Searching among crystals that contain tin for a prescribed minimum direct gap

To identify which of 15 crystals that contain tin reaches a minimum direct gap of 2.1 eV within 0.2 eV, the minimum direct gap is calculated candidate by candidate with r2SCAN as implemented in VASP 6.6.1. The calculations were carried out on structures that had already been relaxed with PBEsol.

Each candidate's mean atomic mass, already known, is given in the table below.

```
candidate	structure	mean atomic mass (u)
HfTiSn2O6	Fm-3m	56.0
Ti2SnPb3O9	P4mm	65.3
BaSnF6	R-3	46.3
ZrHfSn2O8	I-4	52.9
Si3GeSn2N8	Pm	36.2
SnTe2	I-42d	124.6
ZrSnPb2O6	Pmm2	72.0
Zn4SiSnO8	I-4	38.3
Si3GeSn2	Imm2	65.7
Ge3SnO8	C2/m	38.7
Sc2SnO5	Cmcm	36.1
Cs2Sn2Br3Cl3	P4mm	84.9
Si3SnO8	C2	27.6
Ca2ZrSnO6	Fm-3m	38.6
Na2CdSnTe4	I-42m	98.4
```

Earlier results for crystals that contain tin show that those with a higher mean atomic mass mostly have a smaller minimum direct gap. This trend was used to guide the choice of candidates. The first candidate is Si3GeSn2, for which a minimum direct gap of 0.4 eV is obtained. The result lies below the target. Accordingly, Ge3SnO8, whose mean atomic mass of 38.7 u is lower, is calculated next and gives 1.9 eV. The target of 2.1 eV is reached within the tolerance, and the search was completed after two runs with this crystal.